Goal: find the biaxial strain in the (0001) plane at which the effective hole mass of WSe2 (P6_3/mmc) reaches 0.798 mₑ, within 0.005 mₑ. Calculations with r2SCAN in GPAW answer this. The crystal structures had been relaxed with rev-vdW-DF2 before these calculations. We can run at -0.75, 0, +0.75 and +1.5 %, nothing in between.

At +1.5 % the result is 0.767 mₑ.

+0.75 % comes next, because the first run, made at an extreme setting, gave too low a value and left settings on one side only. Result: 0.799 mₑ.

This is within the tolerance, so the search ends.

By interpolation between the runs, the setting for exactly 0.798 mₑ is about +0.773 %.